At which biaxial strain in the (110) plane does Sr2ZrSnO6 (I4/m) reach a band gap of 6.22 eV, within 0.03 eV? This is answered with HSE06 calculations in VASP. The structures were not relaxed with the method used here but with PBEsol. Only the settings -2, -1, 0, +1 and +2 % are available for calculation.

The first run, at 0 %, gives 5.96 eV.

This is below the target. Since one run gives no direction, a second is made at −2 %. The result is 6.22 eV.

The target is met within the tolerance. The search ends with this run.